This memo reports a search for the thickness of a film with (100) faces at which Al2GaInN4 (I-4) has a mean nearest-neighbour distance of 1.807 Å, to within 0.004 Å. All runs use r2SCAN in the unnamed plane-wave code. Only the following settings can be checked: 4.5, 6.8, 9 and 11.3 Å.

The first run, at 9 Å, gives 1.871 Å.

Too high. With only one point the direction is unclear, so 6.8 Å was tried next, giving 1.860 Å.

The last step went the right way but not far enough, so 4.5 Å, further on, is next. It gives 1.805 Å.

Since this is within tolerance, the search ends after three runs.